**Crystals that contain gallium: search for a given longitudinal speed of sound**

The question was which of 10 crystals that contain gallium has a longitudinal speed of sound of 2.69 km/s, within 0.20 km/s. We calculated the longitudinal speed of sound for one candidate at a time with PET-MAD-S 1.6 in UPET 0.3.1. We used the known mean atomic mass of the candidates, listed here.

```
candidate	structure	mean atomic mass (u)
AlGaMo6	Pm-3	84
AlGa2InS6	R3	47
GaInBi2	R-3m	151
Ga2In2SbN3	Pm	67
AlGa2SbAs2	P3m1	73
Sc3Ga2InN6	P2/m	39
Al4GaAs5	I-4	55
Al2Ga2B3As7	I-4m2	54
AlGaIn2Sb4	I-42m	102
GaAlN2	R-3m	31
```

Among crystals that contain gallium, a higher mean atomic mass had mostly gone with a lower longitudinal speed of sound in earlier results, and we chose candidates accordingly.

1. The search began with Ga2In2SbN3. Its longitudinal speed of sound was 4.76 km/s.
2. Since the result was too high, we chose AlGaIn2Sb4, with a higher mean atomic mass (102 u). Its result was 3.80 km/s.
3. The last two results, on a straight line, pointed to a mean atomic mass of about 142 u. Among those left, GaInBi2 (151 u) was nearest. Its result was 2.75 km/s.

The target was met by GaInBi2 at 2.75 km/s.